### The biaxial strain in the (100) plane needed for a chosen volume per atom in CaYPS (P4/mmm)

The question is at which biaxial strain in the (100) plane the volume per atom of CaYPS (P4/mmm) reaches 21.89 Å³, within 0.04 Å³. We answer it with PBEsol calculations in VASP. The available runs are at -2.4, -1.6, -0.8 and 0 % only.

The first run, at 0 %, gives 22.16 Å³. We are too high at the moment. We know that stretching a crystal usually gives it more volume. That points to -1.6 %, which gives 21.68 Å³. Fit a straight line to the last two results and the target lands at roughly -0.90 %. At -0.8 %, the nearest setting, we get 21.92 Å³. That lands within the tolerance around the target 21.89 Å³, and we stop.